The question for Al4Bi2O9 (Pbam) is which biaxial strain in the (001) plane puts its minimum direct gap at 4.82 eV, allowing 0.01 eV either way. We find out with PBE0@PBE calculations in GPAW. The crystal structures had been relaxed with PBEsol before these calculations. Calculations were possible only at -2, -1, 0, +1 and +2 %.

We start at -1 %, which gives 4.65 eV. That is too low, and one run does not tell us which way to go, so a second run follows at 0 %. It gives 4.72 eV. Drawing a straight line through the last two results, we expect the target at about +1.4 %. The nearest setting we can use is +1 %. It gives 4.78 eV. A linear estimate from the last two runs puts the target near +1.7 %, so we run at +2 %, the closest setting available, and get 4.84 eV. The settings +1 % and +2 % are neighbours, and the target of 4.82 eV lies between their results, yet neither result falls within the tolerance. The closer of the two is +2 %, with 4.84 eV. A straight line between the two results reaches 4.82 eV at about +1.7 %.

The table below lists all the runs described above, in the order in which they were made.

| strain (%) | minimum direct gap (eV) |
|---|---|
| -1 | 4.65 |
| 0 | 4.72 |
| 1 | 4.78 |
| 2 | 4.84 |